Our task is to find the biaxial strain in the (001) plane at which Ge2SnN4 (Imma) has a minimum direct gap of 0.27 eV, within 0.02 eV. Calculations with PBE, run in VASP, will answer it. We can carry out runs at -0.75, 0, +0.75 and +1.5 % and at no other settings.

We begin at 0 % and obtain 0.48 eV. We are above the target, and one run cannot show the way. A second run, at +0.75 %, gives 0.37 eV. Drawing a straight line through the last two results, we expect the target at roughly +1.43 %. We run at +1.5 %, the closest available setting, and obtain 0.27 eV. This result lies within the tolerance, which completes the search.